# Tuning the lattice parameter a of Rh (fcc) by adjusting the pressure

Which pressure gives Rh (fcc) a lattice parameter a of 3.8246 Å, within 0.0020 Å? To find out, we ran GFN1-xTB calculations in tblite 0.8.0 at several settings. The available settings for this search are 0, 2, 4, 6 and 8 GPa, so the answer has to be taken from these alone.

At 0 GPa, the starting point, the result is 3.8486 Å. With the value too high, the choice of the next setting follows from the fact that pressure usually shortens the lattice parameters. Accordingly, 2 GPa is tried next, and it yields 3.8355 Å. From a straight line through the latest two values, the target falls at roughly 3.7 GPa. Running the nearest setting, 4 GPa, gives 3.8233 Å. The search is therefore complete after three runs.